### The longitudinal speed of sound of crystals of space group P-4m2 that contain arsenic and the choice of a suitable crystal

From 12 crystals of space group P-4m2 that contain arsenic, a crystal is to be identified whose longitudinal speed of sound is 4.8 km/s, within 0.1 km/s. The longitudinal speed of sound is obtained one candidate at a time from r2SCAN calculations in VASP.

Earlier calculations provide the mean nearest-neighbour distance for every candidate, as shown below.

```
candidate   mean nearest-neighbour distance (Å)
AlBAs2                                    2.223
Al3CuAs2S2                                2.357
In4Sb3As                                  2.777
In2AsP                                    2.587
AlGaIn2As4                                2.515
InBAs2                                    2.284
In2SbAs                                   2.715
In2AsN                                    2.334
CdSnAs2                                   2.639
B2SbAs                                    2.149
Al2SbAs                                   2.537
Th2AsPTe2                                 3.082
```

Among crystals of space group P-4m2 that contain arsenic, the longitudinal speed of sound has in earlier results mostly fallen as the mean nearest-neighbour distance rises, and the search is guided accordingly.

For B2SbAs, the first candidate, the calculation gives 6.8 km/s.

The value is too high. Taking CdSnAs2 next, whose mean nearest-neighbour distance is 2.639 Å and thus larger, gives 4.0 km/s.

A straight line through the last two results puts the target at a mean nearest-neighbour distance of about 2.499 Å. Of the crystals left, AlGaIn2As4 comes nearest, with 2.515 Å. It gives 4.8 km/s.

This crystal is therefore the one sought, and the search ends.